For Mg2PCl (R3m), the question was which biaxial strain in the (0001) plane would bring the mean nearest-neighbour distance to 2.462 Å, within 0.003 Å. Runs with MACE-MPA-0 in MACE 0.3.16 were made to settle it. Runs could be carried out only at -2.4, -1.2, 0, +1.2 and +2.4 %, so the search was restricted to these settings.

A first run was made at 0 %. It gave 2.457 Å. The result so far was too low. Since stretching a crystal usually moves its atoms apart, the next run used +2.4 %, which gave 2.483 Å.

The target lay between the results at 0 % and +2.4 %, so the next run was made at +1.2 %, between the two. It gave 2.470 Å. Between 0 % and +1.2 % there were no further settings to try. The target, 2.462 Å, lay between their results, and both missed it by more than the tolerance. The closest result was 2.457 Å, from 0 %. A linear interpolation reached the target at about +0.5 %.